Calculations with r2SCAN in the unnamed code are used to find the biaxial strain in the (0001) plane at which TiCo6Mo (P-6m2) has a strain normal to the plane of -1.1 %, to within 0.1 %. The choice is limited to -2.4, -1.2, +1.2 and +2.4 %, because runs were possible only at these settings.

A first run at +2.4 % results in -1.4 %.

Up to this point the value was too low. It is known that a crystal that is stretched in a plane usually gets thinner across it, so the search moved to -1.2 % and obtained 0.7 %.

The runs at -1.2 % and +2.4 % enclose the target, so we continue at +1.2 % in between. This gives -0.7 %.

The target of -1.1 % lies between the results for +1.2 % and +2.4 %, which are neighbours among the available settings. Neither result is within the tolerance, so the search found no matching setting. The nearest is +2.4 % at -1.4 %, and linear interpolation puts the target at about +1.9 %.